# Determination of the thickness of a film with (001) faces at which Hf2Cu (I4/mmm) attains a given mean nearest-neighbour distance

The question to be answered is at which thickness of a film with (001) faces the mean nearest-neighbour distance of Hf2Cu (I4/mmm) reaches 2.76 Å, within 0.01 Å. It is answered by calculations with PBEsol in the unnamed code. Calculations can be carried out at the following settings only: 5.5, 11, 16.5 and 22 Å.

First, the calculation is carried out at 5.5 Å. The result is 2.71 Å. The first run is made at an extreme setting and yields a value that is too low. The remaining settings all lie on one side of it, so 11 Å is chosen next. The result is 2.76 Å. The target of 2.76 Å is thus met within the tolerance, and the search is complete after two runs.